### The uniaxial stress of Si2GeN4 (R3m) as a function of strain along [1-100] under uniaxial stress

At which strain along [1-100] under uniaxial stress does the uniaxial stress of Si2GeN4 (R3m) come to 4.8 GPa, within 1.0 GPa? I answered this with GFN1-xTB calculations in tblite 0.8.0. The available settings are -2.4, -1.2, +1.2 and +2.4 %. No runs are possible between or beyond these values.

The first run, at -1.2 %, gave -4.9 GPa. The value so far is too low. Since more stretching needs more tensile stress, I moved to +2.4 %, which gave 9.3 GPa. Following a straight line through the last two runs leads to about +1.3 %. The nearest available setting, +1.2 %, gave 4.8 GPa. Since this lies within the tolerance, no further runs were needed. The search took three runs in total.